## Search over biaxial strain in the (010) plane for a chosen volume per atom of NbReW2S8 (Pmm2)

This search looks for the biaxial strain in the (010) plane at which the volume per atom of NbReW2S8 (Pmm2) equals 17.178 Å³ within 0.040 Å³. Each run is an r2SCAN+D3(BJ) calculation in VASP 6.6.1. Only the following settings can be used for a run: -2.4, -1.6, -0.8 and 0 %.

I start at 0 %, which gives 17.959 Å³. So far the result has been too high. Stretching a crystal usually gives it more volume, which is why I chose −0.8 % for the next run. The result was 17.694 Å³.

From the last two runs, a linear estimate gives roughly −2.36 %. I use −2.4 %, as close as the settings allow, and get 17.185 Å³. This result is close enough to the target of 17.178 Å³, and I end the search after three runs.

I collect all of the runs in the following table, in the order in which they were made.

| strain (%) | volume per atom (Å³) |
|---|---|
| 0 | 17.959 |
| −0.8 | 17.694 |
| −2.4 | 17.185 |